We search for the strain along [100] under uniaxial stress that brings the transverse strain of In2Ge2O7 (C2/m) to 0.274 % within 0.060 %, using PET-OMat-S in UPET. Runs are available at -1.6, -0.8, +0.8 and +1.6 % and at no other setting.

At -1.6 %, the first calculation yields 0.614 %.

It is known that a crystal that is stretched in one direction usually shrinks across it. As the present result is too high, the search continues with +0.8 % and finds -0.284 %.

Drawing a straight line through the last two results places the target near -0.69 %. We take -0.8 %, the nearest setting we can use, and obtain 0.298 %.

The value is close enough to the target, so the search concludes after three runs.

All runs described so far appear below, listed in the order of execution.

| strain (%) | transverse strain (%) |
|---|---|
| -1.6 | 0.614 |
| 0.8 | -0.284 |
| -0.8 | 0.298 |